The aim is to find, among 13 crystals of space group P1, a crystal whose effective electron mass is 0.501 mₑ to within 0.050 mₑ. Each candidate is calculated in turn with PBEsol using Quantum ESPRESSO. Here are the values of band gap for the candidates, all from earlier calculations:

\begin{tabular}{lr}
\hline
candidate & band gap (eV) \\
\hline
Li3AlGa2S3O3 & 2.38 \\
SiGe3As4O2 & 0.49 \\
TiSi2GeN4O2 & 2.63 \\
Mg4Zr2SiGeN8 & 2.65 \\
Zr3HfO8 & 3.64 \\
AlGaIn4P6 & 0.97 \\
Mg3ZnSi4P8 & 1.53 \\
ZrHf3O8 & 3.84 \\
ZrHf2Si3O12 & 4.74 \\
Mg3ZnSi4N8 & 3.71 \\
Mg3ZnSi4As8 & 1.05 \\
Y2Sc4AlGaN8 & 0.46 \\
Mg4Si2GeSnO12 & 2.86 \\
\hline
\end{tabular}

Earlier results for crystals of space group P1 show that those with a larger band gap mostly have a larger effective electron mass, which helps guide the choice of the next candidate.

The search begins with Mg4Zr2SiGeN8, for which the effective electron mass is 0.356 mₑ. Being too low, this calls for a candidate with a band gap that is larger. Zr3HfO8, at 3.64 eV, gives 1.395 mₑ. From a straight line through the last two points, the target should lie at a band gap of around 2.79 eV. Mg4Si2GeSnO12, at 2.86 eV, is the closest of those left and gives 0.470 mₑ. This crystal fits the requirement, so no further candidates need to be checked.